Which pressure gives InAgPCl (P-6m2) a density of states near the Fermi level of 0.463 states/eV per atom? A deviation of up to 0.004 states/eV per atom is accepted. The density of states near the Fermi level is calculated with PBE in ABINIT. Only 0, 2, 4 and 6 GPa are open to calculation.

At 0 GPa, the result is 0.545 states/eV per atom.

The value from the first run is too high. That run used an extreme setting, so every remaining setting lies on one side. We try 4 GPa next and get 0.486 states/eV per atom.

The linear estimate from the last two runs is about 5.6 GPa. We take 6 GPa, the nearest available, and obtain 0.462 states/eV per atom.

Close enough to the target of 0.463 states/eV per atom. The search ends after three runs.